### Search over biaxial strain in its plane for a set maximum zone-centre phonon frequency without LO shift of ZrS2 (single layer)

Search for the biaxial strain in its plane that brings the maximum zone-centre phonon frequency without LO shift of ZrS2 (single layer) to 330.9 cm⁻¹, within 1.0 cm⁻¹, using PBEsol calculations in VASP. Possible settings for the runs: -1.5, -0.75, 0, +0.75 and +1.5 % only.

At 0 % the result is 342.5 cm⁻¹.

Result above target, direction not yet known. A further run at +1.5 % gives 331.1 cm⁻¹.

This is close enough to 330.9 cm⁻¹, so the search ends here, after two runs.